The share of Hf replaced by Ti is varied until the maximum zone-centre vibration frequency of ZrHf3O8 (I-42m), calculated with PBE in VASP 6.6.1, lies within 4.0 cm⁻¹ of 772.2 cm⁻¹. Calculations are available only at 0, 33.3, 66.7 and 100 %.

The first run, at 66.7 %, gives 751.0 cm⁻¹.

A second run is needed to find the direction, as the value is too low. At 0 % it gives 699.6 cm⁻¹.

The last two runs, joined by a straight line, point to about 94 %. At 100 %, the nearest available setting, the value is 770.8 cm⁻¹.

This is within the tolerance, so the search ends after three runs.

The following table gives every run in the sequence in which it was carried out.

| share replaced (%) | max. vibration at Γ (cm⁻¹) |
|---|---|
| 66.7 | 751.0 |
| 0 | 699.6 |
| 100 | 770.8 |